Among 12 crystals that contain titanium, the workflow searches for one with a formation energy of -0.81 eV/atom within 0.10 eV/atom. The formation energy is obtained from PBEsol calculations in Quantum ESPRESSO, one candidate at a time. Before the search begins, the mean nearest-neighbour distance of each candidate is taken from earlier calculations and listed in the table that follows.

| candidate | mean nearest-neighbour distance (Å) |
|---|---|
| Ti3GeO8 (P2) | 1.88 |
| Ti3W3Si4 (Amm2) | 2.46 |
| ZrTiC (R3m) | 2.17 |
| Ti3CdC (Pm-3m) | 2.27 |
| TiBiO3 (R-3c) | 2.09 |
| Zr2TiMo2N5 (R-3m) | 2.17 |
| TiAgPd2 (Heusler) | 2.71 |
| TiTaAl2 (I4/mmm) | 2.80 |
| ZrTiGe2 (Pmmn) | 2.64 |
| TiNb2C3 (Immm) | 2.18 |
| BaTiAl2O6 (R32) | 1.92 |
| ZrTi3Si4 (P2_1/m) | 2.49 |

Earlier results for crystals that contain titanium show that those with a larger mean nearest-neighbour distance mostly have a higher formation energy. The next candidate is chosen with this in mind.

The first crystal to be calculated is Ti3GeO8, and the result is -2.78 eV/atom.

Because the value is too low, the search turns to ZrTi3Si4, which has a larger mean nearest-neighbour distance (2.49 Å). The calculation gives -0.87 eV/atom.

That meets the target of -0.81 eV/atom within the tolerance, and the search stops after two runs.